Using PBEsol in CP2K 2026.2, we will calculate the band gap of 10 crystals of space group R3 one by one until we find one at 2.162 eV, allowing a deviation of 0.100 eV.

Here is the mean nearest-neighbour distance of every candidate, taken from earlier calculations:

| candidate | mean nearest-neighbour distance (Å) |
|---|---|
| Cr3MoSi4 | 2.33 |
| Mg2HfSnO6 | 2.04 |
| NaLiGeTeO6 | 1.98 |
| Ga7Sb3AsP3 | 2.44 |
| AlBi3O6 | 2.08 |
| Pd3PtSi4 | 2.50 |
| Cd2GeSnO6 | 2.01 |
| Co3PtSi4 | 2.34 |
| Ni3RuSi3Ge | 2.38 |
| Mg2TiGeO6 | 1.91 |

For crystals of space group R3, earlier results show a common pattern: when the mean nearest-neighbour distance is larger, the band gap is mostly smaller. Let's use that to pick candidates. We begin with Co3PtSi4. Its calculated band gap is 0.000 eV. That falls short, so the next candidate is Mg2HfSnO6, with a smaller mean nearest-neighbour distance of 2.04 Å. Its result is 3.527 eV. Because the result is too high, we choose Cr3MoSi4, whose mean nearest-neighbour distance of 2.33 Å is larger. Its result is 0.000 eV. Next, we draw a straight line through the last two results. It meets the target near a mean nearest-neighbour distance of 2.15 Å, so we take AlBi3O6, the closest remaining candidate at 2.08 Å, and get 2.097 eV. This is the crystal we were looking for, so the search is finished.